# Finding a specified longitudinal speed of sound among crystals that contain oxygen

This protocol describes a search through 13 crystals that contain oxygen for a longitudinal speed of sound of 7.3 km/s, within 0.1 km/s. The candidates are calculated one by one with the unnamed plane-wave code at the PBEsol level. The table below lists the volume per atom of each candidate, known from earlier calculations.

```
candidate,volume per atom (Å³)
ScAuO2 (R-3m),13.54
Y2ScAg3O6 (C2/m),15.24
ZrGeO4 (C2/m),12.95
La4TeSO4 (Cmmm),20.47
ScInCu2O4 (P-3m1),13.07
Sr2ZrPdO6 (Fm-3m),12.82
LaGa2Ag3O6 (C2/m),13.79
SiGeSn2O8 (P2/m),10.35
Rb2KTaNb2O9 (P3m1),13.11
AlGaCu2O4 (R-3m),10.40
Y2Cu2SeSO2 (Imma),15.25
Sc3Ga4InO12 (C2/m),11.09
ZnIn2O4 (spinel),12.69
```

Previous results for crystals that contain oxygen suggest a rule we can use here: a larger volume per atom mostly comes with a lower longitudinal speed of sound. We pick candidates accordingly.

For LaGa2Ag3O6, the first candidate, the longitudinal speed of sound is 5.0 km/s. The result is below the target. We therefore choose a candidate with a smaller volume per atom, namely SiGeSn2O8 (10.35 Å³), and obtain 7.8 km/s. Joining the two latest results by a straight line, we expect the target near a volume per atom of 10.96 Å³. We take Sc3Ga4InO12, whose volume per atom of 11.09 Å³ is nearest, and obtain 7.4 km/s. That meets the target of 7.3 km/s, so the search stops with this crystal.